For HfO2 (P4_2/nmc), which biaxial strain in the (001) plane brings the mean nearest-neighbour distance to 2.061 Å? We accept a result within 0.002 Å. Calculations are done with PBE, using CP2K. The setting is limited to a fixed set. It can take -1.6, -0.8, 0, +0.8 and +1.6 %, and nothing in between.

The first run is at +1.6 %. It gives 2.068 Å. So far the value is too high. Physics helps here: stretching a crystal usually moves its atoms apart. The next run therefore uses +0.8 % and gives 2.060 Å. The result lies within the tolerance, so the search is over. Between the runs, an interpolation puts exactly 2.061 Å at about +0.900 %.